Search over biaxial strain in the (001) plane for a given minimum direct gap of CaH2CClO3 (C2/m)

The aim of this series of runs is to find the biaxial strain in the (001) plane at which the minimum direct gap of CaH2CClO3 (C2/m) reaches 3.595 eV, within 0.010 eV. Each run is a PBE calculation in VASP. The settings available for runs are -2, -1, 0, +1 and +2 %, and each run uses exactly one of them.

A first calculation at 0 % returns 3.656 eV. The result is too high, but one run cannot show which way the setting should change, so the next calculation is done at +2 %. It gives 3.704 eV. According to a linear estimate based on the last two runs, the target is reached at about −2.5 %. The nearest available setting is −2 %, where the result is 3.561 eV. A linear estimate from the last two runs places the target near −1.0 %, so the next run is made at the nearest available setting, −1 %. It yields 3.614 eV. No available setting gives a result within the tolerance of the target. The two neighbouring settings −2 % and −1 % bracket 3.595 eV, and the closer of them, −1 %, gives 3.614 eV. A straight line between their results would reach the target at about −1.4 %.